We search 11 crystals that contain lithium for a bulk modulus of 27 GPa within 1 GPa. The bulk modulus of each candidate is calculated separately with MEAM in LAMMPS. For each candidate, the volume per atom has been calculated before. These values are summarised in the table that follows.

| candidate | structure | volume per atom (Å³) |
|---|---|---|
| LiMg2 | P-6m2 | 21.71 |
| Li3Mg5 | Im-3m | 21.12 |
| Li7Mg | Im-3m | 20.70 |
| LiMg2 | P-62m | 21.99 |
| LiMg2 | P6_3/mmc | 21.67 |
| LiMg2 | P-3m1 | 22.34 |
| Li5Mg3 | Cmmm | 20.05 |
| LiMg7 | Im-3m | 22.46 |
| LiMg | CsCl type | 19.77 |
| Li3Mg | Fm-3m | 20.36 |
| LiMg3 | Fm-3m | 22.03 |

The choice of candidates is guided by earlier results for crystals that contain lithium. In these, the bulk modulus is mostly higher when the volume per atom is larger.

The first calculation, for LiMg2 (P-6m2), gives 25 GPa.

This result is too low, so the next candidate should have a larger volume per atom. It is LiMg2 (P-62m), with a volume per atom of 21.99 Å³, and gives 26 GPa.

The result agrees with the target of 27 GPa within the tolerance. This crystal is the one looked for.